So, for NbW3SeS7 (P3m1): which biaxial strain in the (0001) plane brings its strain normal to the plane to −0.47 %, to within 0.05 %? We'll work it out with r2SCAN+D3(BJ), using VASP. Keep in mind that the choices are -1.5, -0.75, +0.75 and +1.5 %. We can't do a run at any other setting.

Starting at −1.5 %, we get 0.47 %. So far the result is too high. The physics helps here: a crystal that is stretched in a plane usually gets thinner across it. Following that, we pick +0.75 %, which comes out at −0.26 %.

If you draw a straight line through the last two points, it reaches the target near +1.40 %. So we go to +1.5 %, the closest available, and get −0.49 %. That's within the tolerance of the target, so we can stop here.